Among 9 films that contain aluminium, which reaches an ionisation energy of 5.759 eV to within 0.050 eV? Calculations with GPAW 26.7.0 at the HSE06@PBE level, one crystal at a time, decide it. The geometries come from an earlier PBEsol relaxation. Below are the band gaps of the candidates, as found in earlier calculations.

```
candidate	crystal structure	film	band gap (eV)
Al5As4P(010)	Cm	6.0 Å	0.9
Al5As2P3(100)	Imm2	7.9 Å	2.0
Al2SbAs(110)	–	9 Å, As at the surface	1.4
Al5AsP4(100)	I-4	13.1 Å	1.0
TaAlO4(010)	Pbcn	5.6 Å	6.3
GaAl3N4(010)	Cm	6.3 Å	3.8
Al2GaAs3(11-20)	P3m1	6.0 Å	0.9
Al6SbAs5(10-10)	P31m	18.3 Å	1.9
AlB3N4(11-20)	P3m1	5.4 Å	3.7
```

Earlier results for films that contain aluminium show that those with a larger band gap mostly have a higher ionisation energy, which guides the choice.

Starting with AlB3N4(11-20), the ionisation energy comes out as 6.377 eV. Above the target, hence Al6SbAs5(10-10) next, whose band gap of 1.9 eV is smaller. Result: 5.499 eV. A linear estimate from the last two results points to a band gap near 2.4 eV, so we take Al5As2P3(100) (2.0 eV), the nearest remaining, and get 6.057 eV. No untried candidate has a band gap between 1.9 eV and 2.0 eV, the range indicated by the results and the search rule. The search therefore ends after three runs without a match, with Al6SbAs5(10-10) closest at 5.499 eV.